### The surface energy across films with (11-20) faces: a search for one value

The task: find, among 10 films with (11-20) faces, a crystal whose surface energy is 2.124 J/m², within 0.060 J/m². Each candidate gets its own SevenNet-0 calculation in SevenNet. We already know the mean nearest-neighbour distance of each candidate from previous calculations. The values are as follows.

```
candidate,crystal structure,film,mean nearest-neighbour distance (Å)
Al2Ga2InSb5(11-20),R3m,4.5 Å,2.6610
ZrTiInN(11-20),P-6m2,6.4 Å,2.3099
NiCu(11-20),WC type,7.4 Å,2.4028
AlGa2AsP2(11-20),P3m1,5.9 Å,2.3608
HfTaCN(11-20),R3m,9.5 Å,2.1497
NiSnSb2(11-20),R3m,6.3 Å,2.6246
ScAlN2(11-20),P3m1,10.0 Å,1.9126
In2AsN(11-20),R3m,7.7 Å,2.2788
Sr2SO(11-20),R-3m,5.9 Å,2.5900
Al2InBSb4(11-20),R3m,10.5 Å,2.5378
```

The choice follows a trend seen in earlier results for films with (11-20) faces. Those with a larger mean nearest-neighbour distance mostly have a lower surface energy.

For Sr2SO(11-20), our first candidate, the surface energy is 0.766 J/m².

Too low. A smaller mean nearest-neighbour distance should help, so we try HfTaCN(11-20) (2.1497 Å) and get 2.139 J/m².

This crystal meets the requirement, and we end the search.